Using r2SCAN in VASP, we search for the biaxial strain in the (001) plane at which the density of In4AsP3 (Cm) equals 4.90 g/cm³ within 0.01 g/cm³. The available runs cover 0, +0.5, +1 and +1.5 %, and no other settings.

Our first run is at 0 %. The result is 4.93 g/cm³. The current value is too high. We know that stretching a crystal usually lowers its density. That points to +1 % as the next setting, and it gives 4.88 g/cm³. A straight line through the last two runs reaches the target at about +0.60 %. The nearest available setting is +0.5 %, which gives 4.90 g/cm³. That is close enough to the target of 4.90 g/cm³, and we stop after three runs.